This page tracks a search through 8 crystals of space group I4/mcm for a lattice parameter a of 6.6269 Å within 0.0200 Å, with each candidate calculated separately in VASP at the rMS-RPBEl level.

The following table lists the mean atomic mass of all candidates, which is already available.

| candidate | mean atomic mass (u) |
|---|---|
| Al2Cu | 39 |
| Ta2Co | 140 |
| CuAg2 | 93 |
| SnPbO3 | 75 |
| In2Cu | 98 |
| V2Co | 54 |
| Hf2Co | 139 |
| CoMo2 | 84 |

Among crystals of space group I4/mcm, a higher mean atomic mass has mostly gone together with a larger lattice parameter a in earlier results. We use this to choose the next candidate.

For Al2Cu, the first candidate, the calculation yields 6.0225 Å. Below target. The next choice is In2Cu, with a higher mean atomic mass of 98 u. Its result is 6.6272 Å. With this result the search is complete, as this crystal is the one we set out to find.